Using CHGNet 0.3.0 in the chgnet package, we search 9 crystals of space group P2_13 that contain silicon for one with a mean nearest-neighbour distance of 2.68 Å, allowing a deviation of 0.01 Å. Candidates are calculated one at a time. We already have the mean atomic mass for all candidates, as listed below.

```
candidate  mean atomic mass (u)
OsSi                        109
CoSi                         44
SiO2                         20
IrSi                        110
NiSi                         43
RuSi                         65
BaPtSi                      120
CrSi                         40
FeSi                         42
```

We can narrow the search with a trend seen in earlier results for crystals of space group P2_13 that contain silicon: those with a higher mean atomic mass mostly also have a larger mean nearest-neighbour distance. The first candidate is FeSi, with a mean nearest-neighbour distance of 2.34 Å. That is too low. Moving to a higher mean atomic mass, we take RuSi, whose mean atomic mass is 65 u. Its result is 2.40 Å. Too low. The next choice is OsSi, with a higher mean atomic mass of 109 u, and it yields 2.41 Å. The value falls short of the target, so we go to a higher mean atomic mass. For BaPtSi (mean atomic mass 120 u), the result is 2.68 Å. With a result this close to 2.68 Å, this crystal is the answer, found after four runs.